Thickness of a film with (100) faces needed to reach a target band gap in MgZn3O4 (Imm2)

For MgZn3O4 (Imm2), the question is which thickness of a film with (100) faces gives a band gap of 1.347 eV, within 0.004 eV. Calculations with PBEsol, run in Quantum ESPRESSO 7.5, are used to answer it. Keep in mind that runs exist only for 3.5, 5.2, 6.9 and 8.6 Å, so the answer must be one of these settings.

A first calculation at 8.6 Å yields 1.283 eV.

Run one used an extreme setting and fell short of the target. With only one direction left to try, 6.9 Å came next and gave 1.349 eV.

The value is within the tolerance, which completes the search after two runs.